Our goal is a crystal with a transverse speed of sound of 1.2 km/s, allowing 0.1 km/s either way. There are 11 crystals of space group Fm-3m to choose from, and each calculation, done with PET-OMat-S in UPET, covers one of them. Earlier calculations give the volume per atom for each candidate, as listed here.

\begin{tabular}{lr}
\hline
candidate & volume per atom (Å³) \\
\hline
Cu7Pd & 12.337 \\
Rb2CuPbBr6 & 33.973 \\
Al7Pt & 15.635 \\
Zn2Ni6C & 10.797 \\
Li6MnCl8 & 18.497 \\
Na6MnCl8 & 24.228 \\
Rb2KAsF6 & 19.757 \\
NiCu7 & 11.625 \\
K6MnCl8 & 32.925 \\
RbKCo2F6 & 14.323 \\
CoPt7 & 15.167 \\
\hline
\end{tabular}

This trend holds for crystals of space group Fm-3m in earlier results: a larger volume per atom mostly comes with a lower transverse speed of sound. It helps us decide which candidate to try.

1. First up is Cu7Pd, with a result of 2.3 km/s.
2. Since the result exceeds the target, the next candidate has a larger volume per atom. This is K6MnCl8 (32.925 Å³), which gives 2.1 km/s.
3. Too high a result points to a larger volume per atom, and Rb2CuPbBr6, at 33.973 Å³, is calculated next, yielding 1.3 km/s.

That matches the target of 1.2 km/s, so the search ends with this crystal.